Finding the biaxial strain in the (010) plane that gives VW2MoS8 (Pmm2) a chosen density

Using tblite 0.8.0 with GFN1-xTB, we search for the biaxial strain in the (010) plane at which VW2MoS8 (Pmm2) reaches a density of 6.47 g/cm³, within 0.02 g/cm³. Calculations are available only at the following settings: -3, -2, -1 and 0 %.

The first run, at -1 %, gives 6.51 g/cm³.

The value so far is too high. Since stretching a crystal usually lowers its density, the next setting should lie on the side this indicates, so we try 0 %. It gives 6.40 g/cm³. The search ends without a matching setting. Between -1 % and 0 %, which lie next to each other, the result passes through 6.47 g/cm³, but neither of them comes within the tolerance. Of the two, -1 % is closer, with 6.51 g/cm³. Interpolating linearly, the target would be reached at about -0.6 %.